The aim is the shear strain between [100] and [001] at which WMo (Cmmm) has a mean nearest-neighbour distance of 2.6616 Å (tolerance 0.0030 Å). Runs were done with PBEsol in VASP. There are no runs outside 0, +1.5, +3 and +4.5 %, so intermediate settings cannot be checked.

Starting at 0 % gives 2.7179 Å. Too high at the extreme setting means the remaining settings are all on one side. The next run uses +3 % and returns 2.6795 Å.

Fitting a line through the last two results puts the target near +4.4 %. I ran the nearest setting, +4.5 %: 2.6603 Å. That is within the tolerance of the target, so the search stops here after three runs.